Runs with rigid-ion Morse in LAMMPS are used to find a crystal with a density of 4.23 g/cm³, within 0.05 g/cm³. There are 16 crystals of space group Cm that contain oxygen to choose from, and they are calculated one at a time. The mean atomic mass is known for all candidates. The table lists it.

| candidate | mean atomic mass (u) |
|---|---|
| Al4Si2GeSnO14 | 26.3 |
| Mg4Zn3O7 | 29.0 |
| Ti3GeO8 | 28.7 |
| Al2SiSnO7 | 28.4 |
| Mg2GeSnO6 | 33.6 |
| ZrTiO4 | 33.8 |
| Sc2TiSiO7 | 25.3 |
| ZnSiO3 | 28.3 |
| MgZnSi2GeO8 | 26.7 |
| MgZrO3 | 32.7 |
| ZrSi2Ge4SnO16 | 33.9 |
| ZrGe3O8 | 36.4 |
| MgCo3O4 | 33.1 |
| MgZn3O4 | 35.6 |
| Si2GeO6 | 25.0 |
| Zr3SnO8 | 43.4 |

For crystals of space group Cm that contain oxygen, earlier results link mean atomic mass and density. A higher value of one mostly comes with a higher value of the other. The choice of candidates follows this.

1. A first calculation for Mg4Zn3O7 yields a density of 5.16 g/cm³.
2. The value is above the target. The next candidate should have a lower mean atomic mass. Sc2TiSiO7 has 25.3 u, and it gives 3.36 g/cm³.
3. A linear estimate gives about 27.1 u for the mean atomic mass. Among the remaining crystals, MgZnSi2GeO8 at 26.7 u is nearest. It gives 4.27 g/cm³.

This is within the tolerance. This crystal is the one sought.